For In2S3 (R-3c), the biaxial strain in the (11-20) plane is sought at which the volume per atom equals 21.5 Å³ within 0.1 Å³. The search uses PBEsol as implemented in GPAW 26.7.0. The available runs are restricted to -1.5, 0, +1.5 and +3 %.

The search begins at 0 %, where the value is 21.9 Å³. The value so far is too high. Since stretching a crystal usually gives it more volume, the next setting lies on the side this indicates, and -1.5 % gives 21.5 Å³. This falls within tolerance, so the search is complete after two runs.